Finding a target ionisation energy among films with (11-20) faces

I look among 15 films with (11-20) faces for one with an ionisation energy of 6.04 eV, within 0.09 eV. Each candidate is calculated separately with PBE0@PBE in GPAW 26.7.0. Before these calculations, I relaxed the crystal structures with a different method, PBEsol.

For each candidate, the band gap is known from earlier work, and I collect the values in the following table.

| candidate | crystal structure | film | band gap (eV) |
|---|---|---|---|
| Ga2AsP(11-20) | P3m1 | 7.8 Å | 2.9 |
| ZnHgSeS(11-20) | R3m | 8.1 Å | 2.8 |
| AlGa2N3(11-20) | P3m1 | 4.7 Å | 3.3 |
| BaCaF4(11-20) | R-3m | 6.2 Å | 7.9 |
| ZnSe(11-20) | wurtzite | 4.0 Å | 4.5 |
| AlGaSbAs(11-20) | R3m | 8.3 Å | 2.0 |
| Zn2SeS(11-20) | R3m | 3.9 Å | 4.4 |
| ZnCdSeS(11-20) | P3m1 | 4.0 Å | 4.3 |
| ZnCdTe2(11-20) | R3m | 6.6 Å | 3.0 |
| Rb4PdPtC4(11-20) | P-3m1 | 5.3 Å | 2.1 |
| AlBAs2(11-20) | R3m | 5.5 Å | 1.6 |
| Zn2TeS(11-20) | R3m | 6.1 Å | 3.3 |
| InAlN2(11-20) | P3m1 | 5.0 Å | 2.5 |
| Li2Ga2SeS3(11-20) | – | 8 Å, Se at the surface | 3.8 |
| Cd2SeS(11-20) | P3m1 | 8.4 Å | 3.3 |

In earlier results for films with (11-20) faces, the band gap and the ionisation energy mostly rise together: a larger band gap usually means a higher ionisation energy. I let this guide the search.

Starting with Cd2SeS(11-20), I find 6.96 eV.

Too high. The next candidate should have a smaller band gap, so I pick Rb4PdPtC4(11-20) (2.1 eV), which gives 2.55 eV.

I draw a straight line through the last two points and read off a band gap of about 3.0 eV. Among those left, ZnCdTe2(11-20) (3.0 eV) is nearest, and I get 6.07 eV.

With this result I have found the crystal I was looking for.